We want to find the pressure at which InSe (P6_3/mmc) has a minimum direct gap of 0.421 eV, within 0.007 eV. To find it, we use calculations with PBE+D3(BJ), carried out in GPAW 26.7.0. Calculations are available only at the following settings: 0, 0.5, 1, 1.5 and 2 GPa.

At 0 GPa, the first calculation gives 0.396 eV. Since the first run already sat at one end of the range of settings and its value was too low, the remaining candidates all lie on one side of it. Of these, 1 GPa comes next, and it gives 0.451 eV. A linear estimate from the last two runs puts the target at about 0.45 GPa. The nearest setting we can use is 0.5 GPa, and it gives 0.419 eV. This lies close enough to the target, and we stop here.